The aim of this search is to identify, among 12 crystals that contain zinc, one whose band gap equals 2.3 eV to within 0.1 eV. Each candidate was calculated individually with GPAW 26.7.0 at the HSE06@PBE level. The crystal structures had previously been relaxed with PBEsol. The candidates and their known mean atomic mass are as follows.

```
candidate          mean atomic mass (u)
Zn6Te2SeS3 (P3m1)                    69
Zn2GaAgO4 (P2/m)                     47
Mg6ZnCdO8 (Cm)                       28
ZnCN2 (I-42d)                        26
ZrZn2SiO6 (R3)                       35
MgZnO2 (P4mm)                        30
Zn3HgTe4 (P6_3mc)                   113
MgZn2HgS4 (P3m1)                     60
LaZnAgAs2 (P3m1)                     92
Mg3Zn2S5 (Immm)                      36
MgZn2O3 (Immm)                       34
MgZnTl2H6 (Fm-3m)                    50
```

Previous results for crystals that contain zinc show a general tendency for the band gap to be smaller when the mean atomic mass is higher, and candidates were chosen with this in mind. Starting with Zn6Te2SeS3, the calculated band gap is 1.2 eV. Being below the target, this result points to a lower mean atomic mass. MgZnTl2H6, with 50 u, was therefore calculated next and gives 1.3 eV. Since the result is too low, a candidate with a lower mean atomic mass was selected, namely MgZn2O3 (34 u), which gives 3.6 eV. Joining the last two points by a straight line suggests a mean atomic mass of roughly 43 u. We therefore calculated Zn2GaAgO4 (47 u), the closest of those left, obtaining 1.9 eV. From the last two results, a linear estimate gives a mean atomic mass of approximately 44 u. Among the candidates not yet calculated, Mg3Zn2S5 (36 u) is nearest, and its value is 2.3 eV. This crystal meets the requirement, and no further candidates were examined.